### Target mean nearest-neighbour distance of TaNbN2 (Imm2) reached through the biaxial strain in the (001) plane

The aim is a mean nearest-neighbour distance of 2.185 Å for TaNbN2 (Imm2), within 0.004 Å. The biaxial strain in the (001) plane required is searched for with PBEsol in Quantum ESPRESSO. Calculations are available for -3, -1.5, 0, +1.5 and +3 % only.

The search is started at +3 %, which gives 2.248 Å.

So far the value is too high. +1.5 % is tried next, since stretching a crystal usually moves its atoms apart. It gives 2.230 Å.

Since the last step fell short, the setting is moved further in the same direction, to 0 %. This yields 2.206 Å.

A straight line through the last two runs reaches the target at about -1.3 %. The nearest available setting, -1.5 %, gives 2.182 Å.

With this, the tolerance is satisfied. In total, four runs were made.

The runs are summarised in the following table, in the order in which they were carried out.

| strain (%) | mean nearest-neighbour distance (Å) |
|---|---|
| 3 | 2.248 |
| 1.5 | 2.230 |
| 0 | 2.206 |
| -1.5 | 2.182 |